Setting the density of PtSn2 (fluorite) by strain along [111] under uniaxial stress

Target: a density of 10.762 g/cm³ for PtSn2 (fluorite), within 0.008 g/cm³. Setting: strain along [111] under uniaxial stress. Method: PBEsol in the unnamed code. For this, the options are -3, -1.5, 0, +1.5 and +3 %, with nothing outside that list.

The search opens with a run at +1.5 %. The result is 10.636 g/cm³.

-1.5 % comes next, because the value is too low and stretching a crystal usually lowers its density. This run gives 10.713 g/cm³.

A linear estimate from the last two runs points to about -3.4 %. The closest setting we can use is -3 %, and it gives 10.761 g/cm³.

This is close enough to 10.762 g/cm³, and the search ends.